We look for a crystal with a net spin moment per atom of 0.81 μB, within 0.06 μB. There are 10 crystals of space group I4/mmm to choose from. Each candidate is calculated on its own, with PBE in SIESTA. The table below shows the mean nearest-neighbour distance for each candidate. These values come from earlier calculations.

<table>
<tr><th>candidate</th><th>mean nearest-neighbour distance (Å)</th></tr>
<tr><td>Co</td><td>2.437</td></tr>
<tr><td>BaMnSb2</td><td>3.090</td></tr>
<tr><td>InCo2Ni</td><td>2.629</td></tr>
<tr><td>Ca2CrCl2O2</td><td>2.377</td></tr>
<tr><td>Co2Rh2Ru</td><td>2.567</td></tr>
<tr><td>Ba3Ru2O7</td><td>2.217</td></tr>
<tr><td>Sr2RuO4</td><td>2.135</td></tr>
<tr><td>CoCu2</td><td>2.494</td></tr>
<tr><td>Ni</td><td>2.437</td></tr>
<tr><td>Fe4CoPt3</td><td>2.628</td></tr>
</table>

This rule holds for crystals of space group I4/mmm in earlier results: if the mean nearest-neighbour distance is larger, the net spin moment per atom is mostly larger too. It guides the search. For Fe4CoPt3, the first candidate, the net spin moment per atom is 1.78 μB. The value is above the target. So the next crystal should have a smaller mean nearest-neighbour distance. Sr2RuO4 has 2.135 Å, and it gives 0.05 μB. From the last two points, a straight line suggests a mean nearest-neighbour distance near 2.352 Å. We take Ca2CrCl2O2, which has 2.377 Å. The result is 0.57 μB. A linear estimate from the last two results gives a mean nearest-neighbour distance of about 2.489 Å. Among the crystals left, CoCu2 is nearest, at 2.494 Å. It gives 0.55 μB. The result for CoCu2 moved away from the target. This goes against the rule of thumb. So the mean nearest-neighbour distance is not all that counts. We continue the search. With the value too low, a candidate with a larger mean nearest-neighbour distance follows. Co2Rh2Ru, whose mean nearest-neighbour distance is 2.567 Å, gives 0.77 μB. This value is close enough to 0.81 μB. We have found our crystal.